## Screening of crystals that contain bismuth for a chosen formation energy

The question is which of 11 crystals that contain bismuth has a formation energy of −1.90 eV/atom, within 0.09 eV/atom. The formation energy is calculated with LDA in VASP, one candidate at a time. Known values of the volume per atom from earlier calculations are listed for all candidates.

| candidate | structure | volume per atom (Å³) |
|---|---|---|
| SnPbBi2O6 | R3 | 15.085 |
| GaBiO3 | R3c | 11.672 |
| AlBiO3 | R3c | 10.685 |
| Bi2SbTe3 | P-3m1 | 30.743 |
| MnAlBi2O6 | I4/m | 10.844 |
| LiMgBi | half-Heusler | 24.711 |
| CoBi | NiAs type | 17.656 |
| In2BBi2P | I-4m2 | 26.977 |
| AgBiSe2 | R3m | 28.783 |
| MgHfBi2 | R-3m | 25.905 |
| BiAsTe2Se | R3m | 27.724 |

Guide for the search: earlier results for crystals that contain bismuth. In these, the formation energy is mostly higher where the volume per atom is larger.

1. Run 1: LiMgBi. Result: −0.48 eV/atom.
2. The value lies above the target. So the next candidate should have a smaller volume per atom. SnPbBi2O6 is chosen, at 15.085 Å³. Its result is −1.58 eV/atom.
3. A linear estimate from the last two results gives a volume per atom of about 12.285 Å³. The closest remaining candidate is GaBiO3, with 11.672 Å³. Its result is −1.88 eV/atom.

This crystal is the one sought. The search ends after three runs.